Among 11 crystals that contain rhenium, the search looks for one with a formation energy of −2.54 eV/atom, within 0.10 eV/atom. Each candidate is calculated separately with PBE+U in VASP.

Each candidate's mean atomic mass is available in advance and appears in the table below.

| candidate | structure | mean atomic mass (u) |
|---|---|---|
| Ca2CoReO6 | P2_1/c | 42 |
| EuReC4 | Pbam | 64 |
| Ba2GdReO6 | Fm-3m | 71 |
| Gd2Al2Re3B4 | C2/c | 88 |
| FeReO5 | P4/n | 46 |
| Gd5Re2C7 | Cmmm | 89 |
| Eu3ReB7 | Cmcm | 65 |
| V6ReO12 | R-3 | 36 |
| Eu2RuRe3 | P6_3/mmc | 161 |
| Ba4Fe6ReO16 | C2 | 49 |
| Cd2CoReO6 | P2_1/c | 57 |

The choice of candidate follows a trend from earlier results for crystals that contain rhenium: where the mean atomic mass is higher, the formation energy is mostly higher as well.

For Eu3ReB7, the first candidate, the result is −0.10 eV/atom.

To lower the result, the search moves to a lower mean atomic mass, choosing Ca2CoReO6 (42 u). Its result is −2.52 eV/atom.

The result is close enough to the target, and the search stops at this crystal.